**Search for the biaxial strain in the (10-10) plane that gives Al2AsP (P3m1) a target volume per atom**

At which biaxial strain in the (10-10) plane does Al2AsP (P3m1) have a volume per atom of 21.021 Å³? A deviation of up to 0.060 Å³ is accepted. The search uses GFN1-xTB calculations run in tblite. No runs can be made at settings other than -1.5, 0, +1.5 and +3 %.

The first setting is 0 %. It yields 21.443 Å³.

The last result was too high. It follows from physics that stretching a crystal usually gives it more volume. The search accordingly proceeds to -1.5 %. The run gives 21.048 Å³. The condition is fulfilled. No further runs are needed.